Which of 12 films that contain sodium has an ionisation energy of 4.76 eV, within 0.07 eV? To find out, the ionisation energy is calculated with PBEsol in GPAW, one candidate at a time. The following table lists the band gap of the candidates, known from earlier calculations.

| candidate | crystal structure | film | band gap (eV) |
|---|---|---|---|
| KNaF2(11-20) | R-3m | 3.5 Å | 5.0 |
| NaInSe2(11-20) | R-3m | 6.0 Å | 1.0 |
| NaBr(001) | rock salt | 5.9 Å | 4.4 |
| NaAsHF5(001) | – | 8 Å, H at the surface | 5.6 |
| Na4ZnCdS4(001) | I222 | 10.9 Å | 2.2 |
| Na2CdSnTe4(100) | I-42m | 12.3 Å | 0.8 |
| NaHS(001) | P2_1/m | 11.6 Å | 3.1 |
| NaSc2AgO4(010) | C2/m | 6.4 Å | 2.8 |
| NaGaTe2(101) | I4/mcm | 10.4 Å | 0.9 |
| K4NaCl5(001) | I4/m | 6.1 Å | 5.0 |
| BaNa2S2(11-20) | P-3m1 | 13.6 Å | 2.5 |
| Na2SO4(010) | Fddd | 12.2 Å | 4.4 |

A pattern from earlier results for films that contain sodium helps here: those whose band gap is larger mostly have an ionisation energy that is higher. The search starts with BaNa2S2(11-20), whose ionisation energy turns out to be 4.43 eV. The value falls short, which calls for a larger band gap. Next comes NaHS(001), with 3.1 eV, and it yields 5.16 eV. The last two results, taken along a straight line, suggest a band gap of about 2.8 eV. Among the remaining candidates, NaSc2AgO4(010) with 2.8 eV lies closest. Its result is 4.79 eV. This is the crystal the search was looking for, found after three runs.